Among crystals of space group P6_3/mmc, a crystal with the wanted maximum zone-centre phonon frequency without LO shift

The task is to find, among 11 crystals of space group P6_3/mmc, a crystal with a maximum zone-centre phonon frequency without LO shift of 600.47 cm⁻¹ within 10.00 cm⁻¹. We calculate one candidate after another with MACE-MPA-0, using MACE. Each candidate's bulk modulus is known from earlier calculations. The values are as follows.

```
candidate  bulk modulus (GPa)
V3AlC2                    232
Hf2RuC                    165
CuAg2Sn3                   53
ScInO2                    123
Ti2AlB                    112
Si                         86
V4ZnC3                    239
AlW4C3                    273
Zr2InSi                    96
YAlRu3Si                  159
Li9Sn4                     27
```

Earlier results show a trend for crystals of space group P6_3/mmc. When their bulk modulus is higher, their maximum zone-centre phonon frequency without LO shift is mostly higher as well, so I let this guide the choice.

For the first candidate, Ti2AlB, we obtain 469.78 cm⁻¹. The value falls short of the target. We therefore try Hf2RuC, which has a higher bulk modulus of 165 GPa, and obtain 456.96 cm⁻¹. Instead of approaching the target, the result for Hf2RuC moves away from it. So the bulk modulus is only part of the picture, and we carry on. Since the last value is too low, the next candidate is V4ZnC3, with a higher bulk modulus of 239 GPa. We obtain 629.74 cm⁻¹. From a linear estimate based on the last two results, we expect the target near a bulk modulus of 226 GPa. The nearest remaining candidate is V3AlC2, at 232 GPa, which yields 599.15 cm⁻¹. That is close enough to 600.47 cm⁻¹, and the search ends with this crystal.